**Searching over the biaxial strain in the (10-10) plane for a wanted strain normal to the plane of ZrB2 (P6/mmm)**

For ZrB2 (P6/mmm), we want to find the biaxial strain in the (10-10) plane at which the strain normal to the plane comes to 0.34 %, within 0.03 %. We answer this with calculations using optB86b-vdW in VASP. Before we look for an answer, keep in mind that calculations can only be run at a fixed set of settings, namely -1, -0.5, +0.5 and +1 %.

We begin at −0.5 %. This first run gives 0.17 %. At this point the result is too low. Here a basic fact helps us: a crystal that is stretched in a plane usually gets thinner across it. Following it, we choose −1 % for the next run and obtain 0.34 %. We have reached 0.34 % within the tolerance, and the search ends here.